Choosing pressure to set the volume per atom of Li2Fe3TeO8 (P6_3mc)

At which pressure does the volume per atom of Li2Fe3TeO8 (P6_3mc) reach 10.583 Å³, within 0.040 Å³? I answer this with PBE calculations in VASP. I can run calculations only at the following settings: 0, 1.5, 3 and 4.5 GPa.

I start at 0 GPa and obtain 10.846 Å³. My current result is too high, and pressure lowers the volume per atom. I therefore chose 3 GPa and obtained 10.490 Å³. With the target between the values at 0 GPa and 3 GPa, I choose 1.5 GPa next. The result is 10.691 Å³. The search ends without a match. Results for 1.5 GPa and 3 GPa, adjacent settings, fall on either side of 10.583 Å³, and both are outside the tolerance. 3 GPa comes closest at 10.490 Å³. Interpolating linearly between them, I estimate the target setting at about 2.3 GPa.